Target: a volume per atom of 15.812 Å³ for PtIrSiGe (Pm), within 0.030 Å³. The setting varied is biaxial strain in the (001) plane, and the volume per atom is calculated with PBE using VASP. Only the following settings can be checked: 0, +1.2, +2.4 and +3.6 %.

First, at 0 %: 15.628 Å³. At this stage the value is too low. Given that stretching a crystal usually gives it more volume, +1.2 % is the setting to try. It returns 15.819 Å³. The result meets the target (15.812 Å³) within tolerance. Search complete. An exact value of 15.812 Å³ would correspond to roughly +1.16 %, interpolated between runs.